**Finding a crystal with the wanted linear thermal expansion coefficient at 300 K among crystals of three elements**

We have 8 crystals of three elements and want the one whose linear thermal expansion coefficient at 300 K is 18.9 ×10⁻⁶/K, give or take 0.6 ×10⁻⁶/K. Using PBEsol in VASP, we compute the linear thermal expansion coefficient at 300 K candidate by candidate. Earlier calculations give us the Debye temperature of every candidate, listed below.

| candidate | structure | elastic Debye temperature (K) |
|---|---|---|
| LiNi2Si | Heusler | 515.80 |
| ScNbO4 | P2/c | 543.11 |
| NaCoO2 | R-3m | 672.21 |
| Sr3CaTe4 | Pm-3m | 217.83 |
| B6Sb5As | Cm | 493.11 |
| Al2AsP | I-42d | 442.84 |
| TiSnS4 | I-4 | 197.59 |
| BAsO4 | I-4 | 489.29 |

Earlier results give a guide for crystals of three elements: when the Debye temperature is higher, the linear thermal expansion coefficient at 300 K is mostly smaller.

1. First up is B6Sb5As, with a linear thermal expansion coefficient at 300 K of 4.4 ×10⁻⁶/K.
2. Below the target, so we choose TiSnS4, whose Debye temperature of 197.59 K is lower, and obtain 19.7 ×10⁻⁶/K.
3. Drawing a straight line through the two latest results, we expect the target near a Debye temperature of 213.04 K. We take Sr3CaTe4 (217.83 K) and get 15.7 ×10⁻⁶/K.

Let's close this search. Our rule and the runs so far tell us the right crystal should sit between 197.59 K and 217.83 K in Debye temperature. There is no remaining candidate in that interval. Of everything we computed, TiSnS4 came closest, with 19.7 ×10⁻⁶/K.